This search goes through 11 crystals of space group R3m that contain silicon looking for a bulk modulus of 148.9 GPa (tolerance 6.0 GPa). Each candidate is calculated on its own, using PET-OMat-S in UPET. The table below gives the mean nearest-neighbour distance of each candidate, taken from earlier calculations.

| candidate | mean nearest-neighbour distance (Å) |
|---|---|
| Si2Ge3Sn5 | 2.610 |
| SiGe4SnN8 | 1.917 |
| HfMoSiC | 2.300 |
| Si2Ge2PbC5 | 1.961 |
| HfCrSiC | 2.213 |
| TiCoRu3Si10 | 2.412 |
| SiGe2Pb | 2.512 |
| CaMgSi2Ge2 | 2.624 |
| HfWSiC | 2.299 |
| V2NiPdSi2 | 2.393 |
| TiCrSiC | 2.159 |

Among crystals of space group R3m that contain silicon, a larger mean nearest-neighbour distance mostly goes with a lower bulk modulus in earlier results. We use that to guide the choice. The first run is HfMoSiC, giving 178.2 GPa. Too high, so we chose TiCoRu3Si10, with a larger mean nearest-neighbour distance of 2.412 Å. It gives 147.9 GPa. That matches 148.9 GPa within the tolerance, so this is our crystal.